Finding the biaxial strain in the (001) plane at which Si7Sn (P-43m) has the desired minimum optical phonon frequency

For Si7Sn (P-43m), the biaxial strain in the (001) plane is sought at which the minimum optical phonon frequency equals 67.45 cm⁻¹ to within 0.50 cm⁻¹. The calculations use GFN1-xTB in tblite. Runs may be made at -1, -0.5, 0, +0.5 and +1 %. No other settings are possible.

Starting at 0 %, the result is 70.42 cm⁻¹.

Since the result lies above the target and the direction is not yet known, a second run is made at −0.5 %, giving 67.63 cm⁻¹.

The target is 67.45 cm⁻¹, and this result falls within the tolerance. The search ends after two runs.